The aim here is to find the biaxial strain in the (001) plane that gives Nb4AsP3 (Pmm2) a mean nearest-neighbour distance of 2.5632 Å within 0.0020 Å. All calculations were done with r2SCAN in GPAW. Only -2, -1, 0, +1 and +2 % can be used as settings.

A first run at 0 % results in 2.5489 Å. The value so far is too low. Since stretching a crystal usually moves its atoms apart, I moved to +2 %, which gave 2.5637 Å. The value is within the tolerance, so the search was complete after two runs. Interpolated between the calculated points, the setting for exactly 2.5632 Å is roughly +1.93 %.